Which pressure gives SiPbP2 (R3m) the volume per atom we want

Here's the question. At what pressure does the volume per atom of SiPbP2 (R3m) reach 26.7 Å³, within 0.2 Å³? We answer it with rVV10 calculations in Quantum ESPRESSO. The choices are 0, 2, 4 and 8 GPa. Those are the only settings we can run.

At 8 GPa, the result is 22.3 Å³. That's our starting point. So far the value is too low. We know that pressure lowers the volume per atom. So the next setting is 2 GPa. It gives 25.3 Å³.

The straight line through the last two results reaches the target near -0.8 GPa. So next is 0 GPa, the closest we have. That gives 26.7 Å³. 26.7 Å³ at 0 GPa. That's close enough to 26.7 Å³, and we stop after three runs.